Looking for the strain along [110] under uniaxial stress that gives TiAl3 (I4/mmm) the wanted volume per atom

Goal for TiAl3 (I4/mmm): find the strain along [110] under uniaxial stress at which its volume per atom reaches 15.321 Å³, within 0.020 Å³. We calculate this with PBEsol in VASP 6.6.1. The available settings are limited to -2, -1, 0, +1 and +2 %, and the answer must be sought among these.

We started at 0 % and got 15.571 Å³. The value so far is too high. Since stretching a crystal usually gives it more volume, the next run uses −1 %, which gives 15.440 Å³.

The linear estimate says about −1.9 %. We ran the nearest available setting, −2 %, and got 15.325 Å³. This falls within the tolerance of the target, and the search ends after three runs.